Here's a search for the strain along [100] under uniaxial stress at which LaCuSeO (P4/nmm) has a volume per atom of 17.655 Å³ (tolerance 0.008 Å³). All runs are MACE-MPA-0+D3(BJ), done in MACE 0.3.16. The calculations can only be done at -2, -1, 0, +1 and +2 %. Any answer has to come from that set.

First run: 0 %, giving 17.581 Å³. The current value is too low, and stretching a crystal usually gives it more volume. That makes +2 % the sensible next step. It gave 17.650 Å³. That's within the tolerance, so the search is done.